**Selecting one of the single layers by its ionisation energy**

Calculations with PBEsol+D3 in SIESTA are run on 11 single layers, one after the other, until one has an ionisation energy of 5.29 eV within 0.05 eV. Relaxation of the structures was done earlier with PBE+D3(BJ), not with the method used here. Earlier calculations provide the band gap for all candidates. They are listed here.

```
candidate,band gap (eV)
MgIn2Se4,0.791
As2Se3,0.784
BiSbTe3,0.889
In2Te5,1.067
BiSb3Te4Se2,0.739
GaS,2.526
BiSbTeSe2,0.911
AlB3P2N2,1.668
Sn3Se2S4,1.223
GaTe,1.597
BiSb5Te6Se3,0.726
```

The choice is guided by earlier results for single layers. In these, the ionisation energy is mostly higher where the band gap is larger. The first candidate is GaS. Its ionisation energy comes out at 6.22 eV. The result exceeds the target. We move to GaTe, with a smaller band gap of 1.597 eV, and get 5.30 eV. This crystal matches the target. No further candidates are needed.